Which of 11 crystals of four elements has a band gap of 0.97 eV, within 0.10 eV? We calculated the band gap with LDA in Quantum ESPRESSO, one candidate at a time. For each candidate, the formation energy is already available from earlier calculations and is given in the table below.

```
candidate,formation energy (eV/atom)
HfSn2Pb3O9 (Cmmm),-2.07
Ga5InBi3As3 (P3m1),-0.04
Mg2SiGeO6 (R3),-2.83
ZrPbSeO2 (P4/mmm),-2.04
Sr2ZrTiO6 (Fm-3m),-3.60
TaAg3Sb2O9 (P-3m1),-1.45
Zr2GeSnO8 (Immm),-2.83
BaSrCuO3 (Imm2),-2.33
Mo2TeSeS2 (P3m1),-0.74
Sc2GaInO6 (R3),-2.96
ZrHf3Pb4S12 (Pm),-1.28
```

The choice of candidates was guided by earlier results for crystals of four elements, in which a higher formation energy mostly goes with a smaller band gap.

The calculation for Zr2GeSnO8, taken first, gives 1.86 eV.

The value lies above the target. The next candidate, HfSn2Pb3O9, has a higher formation energy of -2.07 eV/atom and gives 2.64 eV.

Contrary to the rule of thumb, the result for HfSn2Pb3O9 moved away from the target, indicating that the formation energy is not the only factor. With the value above the target, the search moved to Mo2TeSeS2, a crystal with a higher formation energy (-0.74 eV/atom), which gives 0.17 eV.

Fitting a straight line to the last two points, the target corresponds to a formation energy near -1.17 eV/atom. ZrHf3Pb4S12, at -1.28 eV/atom, is the nearest candidate left and yields 0.96 eV.

This crystal thus satisfies the target of 0.97 eV within the tolerance and is the one sought.